Search over biaxial strain in the (0001) plane for a target volume per atom in SiC (R3m)

This search aimed to find the biaxial strain in the (0001) plane that brings the volume per atom of SiC (R3m) to 10.530 Å³, within 0.020 Å³. All runs used Vashishta in LAMMPS 22 Jul 2025. Calculations could be set up at -1.6, -0.8, 0, +0.8 and +1.6 % and at no other settings.

We started at -0.8 %, which gave 10.207 Å³. Because stretching a crystal usually gives it more volume and the last result was too low, the next setting followed directly: +0.8 %. Its run gave 10.428 Å³. The last two runs, joined by a straight line, pointed to about +1.54 %. The next run was at +1.6 %, the nearest available setting, and gave 10.538 Å³. The value was within the tolerance, so we stopped after three runs.